Which of 12 sheets that contain selenium has an electron affinity of 3.77 eV, to within 0.05 eV? To answer this, the electron affinity is calculated candidate by candidate with HSE06, using VASP. The structures used here were not relaxed in the present calculations but had previously been relaxed with PBE+D3(BJ).

The table below gives, for each candidate, the band gap obtained in earlier calculations.

```
candidate                             form  band gap (eV)
WSe2                              3 layers            1.6
WMoSe4                            2 layers            1.7
BiSb3Te2Se4                       2 layers            0.8
Bi2TeSe2                      single layer            1.4
MgSbSe3                       single layer            1.9
Bi2Se3       parallel, Se over a deeper Se            0.9
ZrSe2                             4 layers            0.9
Bi4Te5Se                      single layer            1.4
Sb4Se3S3                      single layer            1.1
InBiTeSe2                     single layer            1.0
GeAsSe                            3 layers            2.3
Bi2Te2Se              parallel, Te over Te            1.1
```

Earlier results for sheets that contain selenium show that those with a larger band gap mostly have a smaller electron affinity, and this guides the choice of the next candidate. We begin with Bi4Te5Se, and the calculation gives 4.33 eV. Because the last result is too high, we move to MgSbSe3, whose band gap of 1.9 eV is larger. The calculation yields 4.59 eV. Contrary to the guiding rule, MgSbSe3 moved the result away from the target, indicating that more than the band gap is involved. We continue with the remaining candidates. To bring the value down toward the target, a crystal with a larger band gap is chosen next: GeAsSe, at 2.3 eV, which gives 3.74 eV. That agrees with the target of 3.77 eV closely enough, so this is the crystal in question, and the search stops.